Matching a wanted effective electron mass within crystals that contain antimony

We search 11 crystals that contain antimony for an effective electron mass of 0.90 mₑ, within 0.02 mₑ, calculating one candidate after another with PBE+D3(BJ) in VASP.

Earlier calculations give the band gap of each candidate. The table below lists them.

```
candidate,structure,band gap (eV)
BiSb3Te3S3,R3m,0.31
LiSbBr2F2,Pmn2_1,2.76
Bi3SbS4Br4,Pm,1.75
SbAsS2I2,Pmc2_1,1.28
BiSbTeSeS,R3m,0.73
Al2SbAs,R3m,0.48
Bi4Sb4Te6SeS5,Pm,0.37
Sb2S2IBr,Pmn2_1,1.70
TlSbO2,P4mm,1.14
BiSbBr6,R3,2.38
CuSbCl2F2,Pmn2_1,0.97
```

In earlier results for crystals that contain antimony, the effective electron mass was mostly larger where the band gap was larger. This tells us which candidate to try next. Starting with Sb2S2IBr, we get 0.39 mₑ. Too low, which points to a larger band gap. LiSbBr2F2, at 2.76 eV, gives 0.89 mₑ. This is the crystal we were after, found after two runs.